Selecting crystals of two elements by their minimum direct gap

Calculations with PBEsol+D3(BJ) in GPAW were used to find which of 11 crystals of two elements has a minimum direct gap of 5.8 eV, within 0.3 eV. We calculated one candidate at a time. All structures were first relaxed with PBEsol, a method other than the one used here.

The mean atomic mass of each candidate is already known and is listed below.

| candidate | mean atomic mass (u) |
|---|---|
| BeO (zinc blende) | 13 |
| ZnS (zinc blende) | 49 |
| Al2O3 (R-3c) | 20 |
| InP (zinc blende) | 73 |
| La2O3 (P-3m1) | 65 |
| Cu2O (Pn-3m) | 48 |
| MgS (rock salt) | 28 |
| ZnF2 (rutile) | 34 |
| BeO (P4_2/mnm) | 13 |
| SnO2 (rutile) | 50 |
| ZnTe (zinc blende) | 96 |

Earlier results for crystals of two elements show that those with a higher mean atomic mass mostly have a smaller minimum direct gap. This trend guides the choice of candidates. We started with ZnTe, which gave 1.3 eV. The last result fell short of the target. We therefore moved to a lower mean atomic mass and calculated SnO2 (50 u), obtaining 0.7 eV. The result for SnO2 moved away from the target, against the rule of thumb. So the mean atomic mass is not all that counts. With the result below the target, we turned to BeO (P4_2/mnm), whose mean atomic mass of 13 u is lower. It yielded 7.1 eV. The last two results define a straight line that reaches the target at a mean atomic mass of about 21 u. The nearest remaining candidate, Al2O3 with 20 u, gave 6.0 eV. It is therefore the crystal that was looked for. The search required four runs.